Strain along [110] under uniaxial stress as a handle on the minimum direct gap of ZnHgSnS4 (I-4)

The goal is to find the strain along [110] under uniaxial stress at which the minimum direct gap for ZnHgSnS4 (I-4) comes to 1.06 eV, within 0.01 eV. I ran PBEsol calculations in Quantum ESPRESSO at several settings. Only -4.5, -3, -1.5 and 0 % are available as settings for the runs, so intermediate values can't be checked directly.

I started at 0 % and got 1.20 eV. Since the first run used an extreme setting and its value was too high, the search can only move one way from there. The next run, with −3 %, gave 1.06 eV. This one is inside the tolerance, which ends the search.